We want to know the biaxial strain in the (100) plane for which the density of CuRh2Se4 (spinel) comes to 7.10 g/cm³ within 0.01 g/cm³. Calculations with r2SCAN, carried out in VASP 6.6.1, will tell us. You are limited to the settings -2.25, -1.5, -0.75 and 0 %, and no runs can be made at values in between.

As a starting point we take −2.25 %, and the result is 7.24 g/cm³.

Since the value is too high and stretching a crystal usually lowers its density, there is no need to test settings on the other side. The next run, at −1.5 %, produces 7.19 g/cm³.

A linear estimate from the last two runs puts the target at roughly −0.15 %. The nearest setting available is 0 %, which gives 7.10 g/cm³.

This lies within the tolerance of the target, so the search ends here.